Reaching a target energy above the undeformed crystal in ZnF2 (rutile) by adjusting the isotropic strain

For ZnF2 (rutile), the aim is an energy above the undeformed crystal of 5 meV/atom, within 1 meV/atom. The isotropic strain is varied, and each setting is calculated with PBE in the unnamed plane-wave code. No settings other than -3, -2.4, -1.8 and -1.2 % can be run.

The first setting tried is -3 %. It gives 34 meV/atom. Because the energy rises as the crystal is deformed further, the search can respond to a value that is too high in a definite way. It continues with -2.4 %. That run gives 21 meV/atom. The value moved toward the target but did not reach it. A run further along, at -1.2 %, gives 5 meV/atom. This meets the target of 5 meV/atom within the tolerance. Three runs were needed in total.